**A target density among crystals of space group Cm**

The task was to identify, among 12 crystals of space group Cm, a crystal with a density of 3.151 g/cm³ ± 0.090 g/cm³. I calculated candidates one by one using PET-OMat-S+D3(BJ) in UPET. I list the candidates with their mean atomic mass, which was available before the search.

```
candidate     mean atomic mass (u)
Zr2Hf2SeS7                   70.23
AsPN2Cl4                     34.46
Al2Ga5InSb8                  93.22
SnSeS                        76.58
Al2GaP3                      36.10
GaInAs2                      83.60
AlGaIn4Se3S3                 74.09
Ga2Sb2Te3S3                  86.19
AlGaO3                       28.94
ScAl2GaIn2N6                 40.19
Be2Br3Cl                     48.86
Na4Se5S                      51.89
```

I guide the choice by a trend seen in earlier results for crystals of space group Cm: those with a higher mean atomic mass mostly have a higher density. My first calculation was for AlGaIn4Se3S3. It gave 5.158 g/cm³. To bring the value down, I picked AsPN2Cl4, with a lower mean atomic mass (34.46 u), and got 2.424 g/cm³. Linear estimate: mean atomic mass of about 45.00 u. Nearest remaining candidate: Be2Br3Cl, 48.86 u. Result: 3.194 g/cm³. That matches the target of 3.151 g/cm³ within the tolerance, so this is the crystal I was after.